Among 14 films that contain selenium, we look for one with a minimum direct gap of 2.734 eV within 0.070 eV. PBEsol calculations in VASP 6.6.1 handle one candidate after the other. The table below shows the mean nearest-neighbour distance of each candidate, as found in earlier calculations.

```json
[
  {"candidate": "MgZn3SeS3(010)", "crystal structure": "Cm", "film": "5.8 Å", "mean nearest-neighbour distance (Å)": 2.3039},
  {"candidate": "ZnAlAsSe(11-20)", "crystal structure": "R3m", "film": "4.0 Å", "mean nearest-neighbour distance (Å)": 2.3886},
  {"candidate": "MgZn3Se2S2(11-20)", "crystal structure": "P3m1", "film": "7.8 Å", "mean nearest-neighbour distance (Å)": 2.3399},
  {"candidate": "MgBeSe2(11-20)", "crystal structure": "P3m1", "film": "5.8 Å", "mean nearest-neighbour distance (Å)": 2.2666},
  {"candidate": "Zn2CdSeS2(100)", "crystal structure": "Imm2", "film": "7.9 Å", "mean nearest-neighbour distance (Å)": 2.3389},
  {"candidate": "Hg3Te2Se(100)", "crystal structure": "I-4m2", "film": "4.5 Å", "mean nearest-neighbour distance (Å)": 2.6734},
  {"candidate": "Zn2TeSe(11-20)", "crystal structure": "R3m", "film": "4.1 Å", "mean nearest-neighbour distance (Å)": 2.4235},
  {"candidate": "KHgSe(001)", "crystal structure": "C2/m", "film": "21.7 Å", "mean nearest-neighbour distance (Å)": 2.9257},
  {"candidate": "Bi3SbTe4Se2(010)", "crystal structure": "Cm", "film": "6.4 Å", "mean nearest-neighbour distance (Å)": 2.7662},
  {"candidate": "Zn3Te2Se(11-20)", "crystal structure": "P3m1", "film": "6.3 Å", "mean nearest-neighbour distance (Å)": 2.4943},
  {"candidate": "CdPbSeS(11-20)", "crystal structure": "R3m", "film": "4.1 Å", "mean nearest-neighbour distance (Å)": 2.5712},
  {"candidate": "MgZn3CdSe5(100)", "crystal structure": "Imm2", "film": "6.1 Å", "mean nearest-neighbour distance (Å)": 2.4486},
  {"candidate": "Zn4CdSe5(11-20)", "crystal structure": "R3m", "film": "6.1 Å", "mean nearest-neighbour distance (Å)": 2.4186},
  {"candidate": "Mg2SeS(010)", "crystal structure": "Pmmn", "film": "16.0 Å", "mean nearest-neighbour distance (Å)": 2.5997}
]
```

This trend holds for films that contain selenium in earlier results: as the mean nearest-neighbour distance gets larger, the minimum direct gap mostly gets smaller. It guides which candidate comes next.

For KHgSe(001), the first candidate, the calculation yields 0.871 eV.

Too low, so we choose Zn2TeSe(11-20), whose mean nearest-neighbour distance is smaller at 2.4235 Å. Its result is 2.406 eV.

A straight line through the last two results puts the target at a mean nearest-neighbour distance of about 2.3162 Å. Among the remaining candidates, MgZn3SeS3(010) comes nearest (2.3039 Å), and it gives 2.702 eV.

This crystal meets the target, and the search ends.